The question here is at which biaxial strain in its plane the band gap of TlI (single layer) reaches 2.605 eV, to within 0.009 eV. We answer it with LDA (VWN) calculations in FLEUR MaX-R8.1. Keep in mind that a different method, r2SCAN+rVV10, was used to relax the crystal structures before these calculations were done. Runs were not possible at arbitrary settings. We could use 0, +1.5, +3 and +6 % and no others.

We begin at 0 % and obtain 2.583 eV. With the starting setting at one extreme and its result too low, the remaining options all lay in one direction. Following that direction, +1.5 % was run next and gave 2.630 eV. The search ends without a setting that meets the target. The target of 2.605 eV lies between the results for 0 % and +1.5 %, which are neighbouring settings, but neither result is within the tolerance. The closer of the two is 0 %, with 2.583 eV. A straight line between the two results reaches the target at about +0.7 %.